The formation energy of crystals that contain zinc and the choice of a crystal

A formation energy of -1.92 eV/atom, within 0.07 eV/atom, is sought among 12 crystals that contain zinc, calculating the candidates one by one with SevenNet-l3i5 in SevenNet 0.13.0.

The table below lists the volume per atom of every candidate, taken from earlier calculations.

```
candidate    structure  volume per atom (Å³)
Zn4AlInO7     P6_3/mmc                 12.02
ZnSnN2          Pna2_1                 13.96
MgZnBr4           Cmmm                 28.00
Zn2TeS             R3m                 24.96
Hf4ZnPt           C2/m                 19.84
Zn5CdTe5O         P3m1                 27.75
Zn6AlGa3O12         Pm                 11.42
Zn3CdSe4          Amm2                 26.46
MgZn8SnO10         P-4                 13.01
CaZn2O3             C2                 13.98
Zn2SiGeAs4        Ama2                 23.08
Mg2ZnCdO4         C2/m                 10.79
```

Among crystals that contain zinc, a larger volume per atom has mostly come with a higher formation energy in earlier results, which guides the selection.

1. The first candidate is Zn2TeS, with a formation energy of -0.57 eV/atom.
2. Since the result lies above the target, the next candidate should have a smaller volume per atom. The choice is Zn4AlInO7 (12.02 Å³), giving -1.76 eV/atom.
3. Too high. Moving to a smaller volume per atom, the next candidate is Mg2ZnCdO4 (10.79 Å³), which gives -1.89 eV/atom.

With this value inside the tolerance, the search is complete after three runs.